Target: a volume per atom of 20.772 Å³ ± 0.090 Å³ for Si (Cmcm), by adjusting the pressure. Calculations: PBE, CP2K. Runs are restricted to 0, 2, 4, 6 and 8 GPa, and no other settings can be requested.

Starting at 0 GPa, the result is 21.952 Å³. So far the result is too high. It is known that pressure lowers the volume per atom, so 2 GPa is the next setting to try. It gives 21.417 Å³. A linear estimate from the last two points puts the target near 4.4 GPa. We run at 4 GPa, the closest setting, and get 20.941 Å³. Still short of the target, so we continue in the same direction to 8 GPa and get 20.122 Å³. The target lies between the results at 4 GPa and 8 GPa, so the next run is at 6 GPa. It gives 20.512 Å³. No setting reaches the target. 4 GPa and 6 GPa are neighbouring settings whose results bracket 20.772 Å³, but neither lies within the tolerance. The closer one is 4 GPa, with 20.941 Å³. A straight line between the two results reaches the target at about 4.8 GPa.